Which of 12 crystals that contain copper has a density of 7.450 g/cm³, within 0.200 g/cm³? To find out, the density is calculated with PBEsol in Quantum ESPRESSO for one candidate at a time.

The known values of the mean atomic mass for all candidates are collected in the table below.

```
candidate    structure  mean atomic mass (u)
Al6CoCu2Ag        P3m1                    46
Ti3Cu5Mo2         P3m1                    65
Cu3Ru            P-6m2                    73
BaNiCu2            R3m                    81
AlCu3             Pmm2                    54
TiCu2AgW          I4mm                    93
InCuAg2           P3m1                    99
MnCuTe2         P4/mmm                    93
CuIr3       Cu3Au type                   160
MnNi2Cu2        I4/mmm                    60
LiCu            P4/mmm                    35
VCuO3              R-3                    32
```

Among crystals that contain copper, a higher mean atomic mass mostly goes with a higher density, as earlier results show. This tells us which candidates to try first.

1. For MnNi2Cu2, the first candidate, the calculation yields 8.956 g/cm³.
2. Too high. Following the rule of thumb, we move to a lower mean atomic mass and calculate Al6CoCu2Ag (46 u), which gives 5.114 g/cm³.
3. A linear estimate based on the last two points places the target at a mean atomic mass of roughly 55 u. We therefore calculate AlCu3, whose mean atomic mass of 54 u is closest, and obtain 7.514 g/cm³.

The result agrees with the target within the tolerance, so the search ends with this crystal.